The lattice parameter c of BiSCl (Pnma) is to be brought to 9.6989 Å (tolerance 0.0900 Å) by varying the share of S replaced by Se. Each run uses vdW-DF-C09 in SIESTA. Available settings for the runs: 0, 25, 75 and 100 %. No other values can be run.

Starting at 100 %, the result is 11.6106 Å. The starting setting was the end of the available range, and its value was too high. The search can move in one direction only. Next: 25 %, giving 10.0049 Å. A linear estimate gives about 11 %. Run at 0 %, nearest possible: 9.7148 Å. The target was 9.6989 Å, and this result is within tolerance. Done.

Runs, in chronological order:

| share replaced (%) | c (Å) |
|---|---|
| 100 | 11.6106 |
| 25 | 10.0049 |
| 0 | 9.7148 |